The search for a specified net spin moment per atom among films that contain nitrogen

Which of 11 films that contain nitrogen has a net spin moment per atom of 0.176 μB, to within 0.010 μB? To answer this, the net spin moment per atom is calculated for one candidate at a time, with PBEsol in Quantum ESPRESSO.

For each candidate, the density of states near the Fermi level is already known from previous calculations. These values are collected below.

```
candidate         crystal structure                    film  DOS within 0.2 eV of the Fermi level (states/eV per atom)
Zr2MoN3(10-10)                    –  8 Å, Mo at the surface                                                       0.55
Ta3V2N5(11-20)                    –   7 Å, V at the surface                                                       0.37
Ti2CrN3(10-10)                P-3m1                   7.7 Å                                                       0.43
HfTiN2(11-20)                 P-6m2                   6.0 Å                                                       0.51
TiV2N3(11-20)                     –  8 Å, Ti at the surface                                                       0.47
Mn4Ni4N(111)                      –  8 Å, Ni at the surface                                                       1.37
Ti4AlCoN2(11-20)              P-6m2                   5.9 Å                                                       0.71
CrN(11-20)                 P6_3/mmc                   5.3 Å                                                       0.65
Ti3Cr2N5(11-20)                   –  7 Å, Cr at the surface                                                       0.46
Ta3Mo2N5(10-10)                   –  8 Å, Mo at the surface                                                       0.58
ZrCrN2(110)                  P4/mmm                   6.6 Å                                                       0.30
```

Since earlier results for films that contain nitrogen show the net spin moment per atom mostly to be smaller when the density of states near the Fermi level is higher, the candidates are chosen with this in mind.

We start with Zr2MoN3(10-10). Its net spin moment per atom is 0.112 μB. Since the value falls short of the target, the next candidate should have a lower density of states near the Fermi level. This is Ti3Cr2N5(11-20), at 0.46 states/eV per atom, which yields 0.368 μB. Assuming a straight line through the last two results gives an estimated density of states near the Fermi level of 0.53 states/eV per atom. Of the candidates still open, HfTiN2(11-20), with 0.51 states/eV per atom, is closest. It gives 0.167 μB. This is the crystal that was sought, so the search stops after three runs.